In this exercise I search 12 aluminium-doped crystals that contain nitrogen for a change in volume per atom of 1.22 %, within 0.20 %, calculating one candidate at a time with r2SCAN in the unnamed code.

From earlier calculations I already know the distance to the site's neighbours of every candidate:

```json
[
  {"candidate": "Y2CN2O2", "crystal structure": "P6_3/mmc", "defect": "Al-doped, cell of 42 atoms", "mean distance to neighbours (Å)": 1.69},
  {"candidate": "Si3Ge2SnN8", "crystal structure": "Pm", "defect": "Al-doped, cell of 28 atoms", "mean distance to neighbours (Å)": 1.85},
  {"candidate": "Ga3InN4", "crystal structure": "P6_3mc", "defect": "Al-doped, cell of 32 atoms", "mean distance to neighbours (Å)": 1.91},
  {"candidate": "CuBC4N4", "crystal structure": "P-43m", "defect": "Al-doped, cell of 40 atoms", "mean distance to neighbours (Å)": 1.83},
  {"candidate": "CrMo3N4", "crystal structure": "P-3m1", "defect": "Al-doped, cell of 32 atoms", "mean distance to neighbours (Å)": 2.04},
  {"candidate": "Mg2SiGeN4", "crystal structure": "P2_1", "defect": "Al-doped, cell of 32 atoms", "mean distance to neighbours (Å)": 1.92},
  {"candidate": "ScN", "crystal structure": "zinc blende", "defect": "Al-doped, cell of 32 atoms", "mean distance to neighbours (Å)": 1.95},
  {"candidate": "CuCSN", "crystal structure": "R3m", "defect": "Al-doped, cell of 52 atoms", "mean distance to neighbours (Å)": 1.72},
  {"candidate": "Zn3N2", "crystal structure": "Ia-3", "defect": "Al-doped, cell of 40 atoms", "mean distance to neighbours (Å)": 1.92},
  {"candidate": "Sc3In2N5", "crystal structure": "R-3m", "defect": "Al-doped, cell of 30 atoms", "mean distance to neighbours (Å)": 2.16},
  {"candidate": "PtN2", "crystal structure": "Pa-3", "defect": "Al-doped, cell of 48 atoms", "mean distance to neighbours (Å)": 2.05},
  {"candidate": "YGa2N3", "crystal structure": "P3m1", "defect": "Al-doped, cell of 24 atoms", "mean distance to neighbours (Å)": 1.95}
]
```

I choose the candidates using a trend from earlier results: among aluminium-doped crystals that contain nitrogen, the change in volume per atom is mostly smaller where the distance to the site's neighbours is larger. I begin the search with Al-doped CuBC4N4 and obtain -1.31 %. This is too low, so I take a crystal with a smaller distance to the site's neighbours next: Al-doped Y2CN2O2, whose distance to the site's neighbours is 1.69 Å. It gives 2.62 %. By a straight line through the two latest results, the target should lie at a distance to the site's neighbours near 1.74 Å. The remaining crystal closest to this is Al-doped CuCSN (1.72 Å). Its result is 1.18 %. That fits 1.22 % within the tolerance, and the search ends after three runs.